For ZnS (zinc blende), the biaxial strain in the (001) plane is sought at which the density equals 3.979 g/cm³ to within 0.005 g/cm³. The calculations use PBE in ABINIT. Calculations are possible at -1, 0, +1 and +2 % and at no other settings.

Starting at +2 %, the result is 3.953 g/cm³. The value obtained is too low. Physically, stretching a crystal usually lowers its density. The search accordingly proceeds to 0 %, with a result of 4.013 g/cm³. A linear estimate through the two latest runs gives about +1.1 %. The run at the nearest setting, +1 %, yields 3.982 g/cm³. The target is 3.979 g/cm³, and this result falls within the tolerance. The search ends after three runs.